We look among 10 crystals of space group P1 for a density of 4.12 g/cm³, within 0.09 g/cm³. The density is computed for a single candidate at a time, using PBE+D3(BJ) in CP2K.

The table below gives the mean atomic mass of each candidate, which is known in advance.

\begin{tabular}{lr}
\hline
candidate & mean atomic mass (u) \\
\hline
K4ZnCd3O6 & 47 \\
GeSnSe3S & 77 \\
MgZn3Si4N8 & 28 \\
AlGaIn2P4 & 56 \\
In5AsP3N & 76 \\
SiO2 & 20 \\
SiGeO4 & 27 \\
Si2GeSnO8 & 31 \\
K4Zn3CdO6 & 40 \\
Zn4SiGeSn2N8 & 44 \\
\hline
\end{tabular}

Among crystals of space group P1, a higher mean atomic mass mostly goes with a higher density, according to earlier results. The search uses this to pick the next candidate. In5AsP3N comes first. It gives 5.22 g/cm³. That is too high. So the next crystal should have a lower mean atomic mass. We pick K4ZnCd3O6, with 47 u. It gives 4.39 g/cm³. Fitting a straight line to the last two results gives a mean atomic mass of about 38 u. So K4Zn3CdO6 is next, at 40 u. Its result is 4.16 g/cm³. This crystal is the one that was sought, and the search stops.